The task is to find the biaxial strain in the (0001) plane at which the birefringence of BaTiO3 (R3m) reaches -0.191, within 0.003. Calculations with PBE in VASP answer it. Only 0, +1, +2 and +3 % can be used. Other settings are not available for runs.

The opening run uses +1 %. It yields -0.170. The value is too high. With only one run, the right direction is unclear. The second run, at +3 %, gives -0.207. The last two runs define a straight line. It meets the target near +2.1 %. The run is made at +2 %, the nearest setting, and gives -0.190. That is close enough to -0.191. No further runs are needed.